## Crystals that contain arsenic: locating a target volume per atom

Among 12 crystals that contain arsenic, which has a volume per atom of 20.09 Å³, within 0.70 Å³? We calculate the volume per atom for one candidate after another with PBE in VASP 6.6.1. Each candidate's mean atomic mass, known in advance, is given below.

```
candidate             mean atomic mass (u)
Cd3As2 (Ia-3)                           97
ZnPbAsP (I2_12_12_1)                    95
ScGa2As3 (Cm)                           68
Ga2BAsN4 (Pm)                           35
GeAs (P4/mmm)                           74
Al3InAsPN2 (Pm)                         41
WAs2 (I4/mmm)                          111
Al3B2AsN6 (P3m1)                        22
MoAs (NiAs type)                        85
B4Sb3As (P-43m)                         60
CaV2As2 (P-3m1)                         58
VInHg2As4 (I-4)                        108
```

Earlier results for crystals that contain arsenic show that those with a higher mean atomic mass mostly have a larger volume per atom. This guides the choice of the next candidate.

We begin with ZnPbAsP and obtain 26.15 Å³.

This result is too high. A crystal with a lower mean atomic mass is tried next. That is ScGa2As3, with a mean atomic mass of 68 u. It gives 25.56 Å³.

The value exceeds the target, so the choice moves to a lower mean atomic mass. Ga2BAsN4 (35 u) gives 10.62 Å³.

A straight line through the last two results puts the target at a mean atomic mass of about 56 u. Of the remaining candidates, CaV2As2 comes nearest (58 u). It gives 19.69 Å³.

Since this agrees with the target 20.09 Å³, the crystal sought has been found.